Which share of Si replaced by In brings the distance to the site's neighbours of Ni3PdSi4 (Pm) to 2.4822 Å, give or take 0.0100 Å? The calculations below, done with PBE in CP2K, settle it. The available runs are at 0, 6.25, 12.5 and 25 %, and computing at any other setting was not possible.

At 25 %, the first calculation comes out at 2.6943 Å.

With the first run at the end of the range already too high, the search could only move one way. Running 12.5 % gave 2.6783 Å.

Right direction, not far enough. Going further to 6.25 % gives 2.6569 Å.

Continuing in the same direction to 0 % gives 2.4876 Å.

That matches 2.4822 Å within tolerance, so the search is done.